Using MACE 0.3.16 with MACE-MPA-0, a series of runs is made to locate the share of Sc replaced by Ga at which the density of Sc2O3 (R-3c) matches 6.25 g/cm³ to within 0.10 g/cm³. Calculations can be run only at the following settings: 0, 25, 50, 75 and 100 %.

Run one is made at 50 % and gives 4.93 g/cm³. Too low so far. A second run, needed to establish the direction, is made at 75 % and returns 5.55 g/cm³. The change was in the right direction but too small. A run further along, at 100 %, gives 6.25 g/cm³. The search therefore stops at 100 %, where the value of 6.25 g/cm³ meets the target of 6.25 g/cm³. In all, three runs were needed.

The table below gives each of the runs described above, in the order in which they were completed.

| share replaced (%) | density (g/cm³) |
|---|---|
| 50 | 4.93 |
| 75 | 5.55 |
| 100 | 6.25 |